## Setting the minimum direct gap of NaBiS2 (R-3m) by adjusting the pressure

Problem: at which pressure does the minimum direct gap of NaBiS2 (R-3m) reach 2.207 eV, within 0.006 eV? I answer this with G0W0@PBE calculations in VASP 6.6.1. All structures were first relaxed with PBEsol, and I used them as they were. For the calculations, I am limited to 0, 1.5, 3 and 4.5 GPa.

My first calculation is at 1.5 GPa, and the result is 2.248 eV. Since the result is too high and a single run shows no direction, I add a run at 3 GPa. It yields 2.207 eV. That is close enough to the target of 2.207 eV, and I stop.